Which pressure yields the wanted maximum atomic spin moment for Fe3Ni (Fm-3m)

At what pressure does Fe3Ni (Fm-3m) have a maximum atomic spin moment of 2.610 μB, within 0.004 μB? PBEsol runs in Quantum ESPRESSO 7.5 are used to find out. At 0, 3, 6, 9 and 12 GPa a run is possible, and at no other setting.

Starting at 0 GPa yields 2.689 μB.

Already at an end of the range, the first run gave a value that is too high. That leaves settings on one side only. Next is 3 GPa, which gives 2.669 μB.

From the last two runs, a linear estimate gives roughly 11.9 GPa. 12 GPa is the nearest setting on offer, and it yields 2.608 μB.

Close enough to 2.610 μB. The search stops after three runs.